Which of 10 gallium-doped crystals has a substitution energy of -0.43 eV, within 0.10 eV? To answer this, we calculated the substitution energy of the candidates one at a time, with SevenNet-l3i5+D3(BJ) in SevenNet. Earlier calculations have already given the change in volume per atom for every candidate, and these values are collected in the following table.

\begin{tabular}{lrrr}
\hline
candidate & crystal structure & defect & change in volume (\%) \\
\hline
ZnCd3S4 & P3m1 & Ga-doped, −2.4\% biaxial strain in the (0001) plane, cell of 32 atoms & 0.3 \\
ZnCN2 & I-42d & Ga-doped, cell of 32 atoms & 0.2 \\
ScInO3 & R3c & Ga-doped, cell of 40 atoms & -1.5 \\
Cd3Hg3Te4Se2 & P3m1 & Ga-doped, cell of 36 atoms & -0.6 \\
ZnCl2 & P4\_2/nmc & Ga-doped, cell of 24 atoms & 1.7 \\
ScAlO3 & R32 & Ga-doped, cell of 40 atoms & 0.8 \\
Cu2ZnSnSe4 & I-4 & Ga-doped, cell of 32 atoms & -1.6 \\
Cd3SeS2 & P3m1 & Ga-doped, cell of 36 atoms & -1.2 \\
Al2In5P7 & R3m & Ga-doped, cell of 42 atoms & 0.0 \\
BaAl2Si2O8 & P-3 & Ga-doped, cell of 39 atoms & 1.6 \\
\hline
\end{tabular}

For gallium-doped crystals, previous results indicate that the substitution energy tends to be higher where the change in volume per atom is larger, and the choice of the next candidate followed this trend. The search opened with Ga-doped ScAlO3, which gave 2.80 eV. This is too high, so we turned next to a crystal with a smaller change in volume per atom, namely Ga-doped Cd3SeS2, whose change in volume per atom is -1.2 %. It gave -0.25 eV. The last two results, joined by a straight line, suggest a change in volume per atom of about -1.3 %. The nearest remaining candidate is Ga-doped ScInO3 (-1.5 %), for which we found -0.36 eV. With this result the sought crystal had been found, and no further candidates were examined.